**Biaxial strain in the (110) plane needed for Sr2TaGaO6 (Fm-3m) to reach a target minimum direct gap**

At which biaxial strain in the (110) plane does the minimum direct gap of Sr2TaGaO6 (Fm-3m) come to 3.862 eV, within 0.010 eV? RPBE calculations in GPAW 26.7.0 were used to find out. Structural relaxation had been done separately, with PBEsol. The available runs covered 0, +1, +2 and +3 %, and nothing in between or beyond.

Run one was done at 0 % and gave 4.061 eV.

The initial setting was at one end of the range, and the result was too high. All remaining candidates lay on one side of it. The next run used +2 % and gave 3.865 eV.

That value lay within the tolerance, and the search was closed.